# Locating the share of As replaced by Sb at which Ga4In2As5P (Pm) reaches the wanted formation energy

Goal: find the share of As replaced by Sb at which the formation energy of Ga4In2As5P (Pm) reaches -0.2613 eV/atom, within 0.0070 eV/atom. We run PBE calculations in VASP 6.6.1. The only settings we can calculate are 0, 20, 60, 80 and 100 %.

Starting point 80 %. Result: -0.1713 eV/atom. Above target, direction unknown. Second run at 60 %: -0.1873 eV/atom. The value moves toward the target but does not reach it, so we go further to 20 %: -0.2605 eV/atom. This meets the target of -0.2613 eV/atom, so no further runs are needed.